The aim was to find the share of In replaced by Ta at which the density of states near the Fermi level of In (bcc) reached 0.92 states/eV per atom, within 0.03 states/eV per atom. Each run was an r2SCAN calculation in the unnamed plane-wave code. The calculations could be set up only at the following settings: 0, 37.5, 50, 87.5 and 100 %.

The first run, at 0 %, gave 0.45 states/eV per atom. Starting from an extreme setting gave a value that was too low. With every remaining setting on one side, 37.5 % was tried next, and the result was 0.81 states/eV per atom. The straight line through the two latest points met the target at about 49 %. At 50 %, the nearest available setting, the result was 0.91 states/eV per atom. This met the target within the tolerance. In all, three runs were made.